Target: effective electron mass of 0.353 mₑ, tolerance 0.020 mₑ, among 13 crystals that contain tellurium. Effective electron mass is computed per candidate, using PBEsol in VASP 6.6.1.

Minimum direct gap of the candidates, from earlier calculations:

```
candidate           minimum direct gap (eV)
Cd4Te3Se (P3m1)                       0.322
BeCd3TeSe3 (P3m1)                     0.786
Zn2TeSe (P3m1)                        0.468
AlCuTe2 (I-42d)                       1.146
MgZn5Te3Se3 (P3m1)                    0.588
Mg4Te2SeS (P3m1)                      1.661
Sb2TeS2 (I4_1md)                      1.096
Cd4HgTe5 (Cm)                         0.325
Be4Te3Se (P-43m)                      1.809
Li2Ga2TeO3 (C2)                       1.929
Na2TeH2O (Pm)                         1.479
Mg3HgTe3S (P3m1)                      0.594
Ba2SrTeO6 (R-3)                       3.587
```

Earlier results on crystals that contain tellurium show a trend: where minimum direct gap is larger, effective electron mass is mostly larger. Candidates are chosen with this in mind.

1. Starting with MgZn5Te3Se3, the effective electron mass comes out as 0.100 mₑ.
2. The result is below target, so Mg4Te2SeS, with a larger minimum direct gap of 1.661 eV, is next. It gives 0.211 mₑ.
3. Result too low. Next candidate Be4Te3Se, minimum direct gap 1.809 eV, larger than before. Result 0.369 mₑ.

This crystal is the one the search was looking for.